Our question is which of 11 crystals that contain silicon has a band gap equal to 4.769 eV, within a tolerance of 0.200 eV. We answer it by calculating one candidate at a time, with WC in GPAW. The geometry of each crystal was fixed in advance by a relaxation with PBEsol. Before we begin, we collect the known values of mean atomic mass for all candidates in a table.

```json
[
  {"candidate": "Ni2SiGe", "structure": "Pmm2", "mean atomic mass (u)": 54.53},
  {"candidate": "HfSi3O8", "structure": "R3m", "mean atomic mass (u)": 32.56},
  {"candidate": "ZrSiSe", "structure": "P4/nmm", "mean atomic mass (u)": 66.09},
  {"candidate": "Mg4SiGeO8", "structure": "F-43m", "mean atomic mass (u)": 23.28},
  {"candidate": "SiGeSn2O8", "structure": "Pmmm", "mean atomic mass (u)": 38.84},
  {"candidate": "Si9GeSn2", "structure": "Cm", "mean atomic mass (u)": 46.90},
  {"candidate": "Ta2SiGe", "structure": "Pmm2", "mean atomic mass (u)": 115.65},
  {"candidate": "V4Ni4Si3Ge", "structure": "Pm", "mean atomic mass (u)": 49.62},
  {"candidate": "SiGeSnN4", "structure": "Cm", "mean atomic mass (u)": 39.35},
  {"candidate": "Si2SnPbO8", "structure": "Imm2", "mean atomic mass (u)": 42.51},
  {"candidate": "Co3RuSi4", "structure": "R3", "mean atomic mass (u)": 48.78}
]
```

Earlier results for crystals that contain silicon show that those with a higher mean atomic mass mostly have a smaller band gap. We use this trend to guide our choice.

1. A first calculation is made for ZrSiSe. The result is 0.000 eV.
2. The result lies below the target. We therefore turn to HfSi3O8, which has a lower mean atomic mass of 32.56 u, and obtain 4.734 eV.

This is the crystal we were looking for, and the search ends here after two runs.